**In-plane stress of MoGe2 (Pnma) as a function of biaxial strain in the (001) plane**

The aim was to find the biaxial strain in the (001) plane at which the in-plane stress of MoGe2 (Pnma) reached -7.454 GPa, within 0.700 GPa. This was answered with SevenNet-0 calculations in SevenNet. No runs were possible between or beyond the listed settings, which were -3, -1.5, +1.5 and +3 %.

The search began at +1.5 %, which gave 3.725 GPa. The value so far was too high. Since more stretching needs more tensile stress, the next run used -3 %, which gave -7.322 GPa. With -7.322 GPa at -3 %, the target was reached. In all, two runs were made.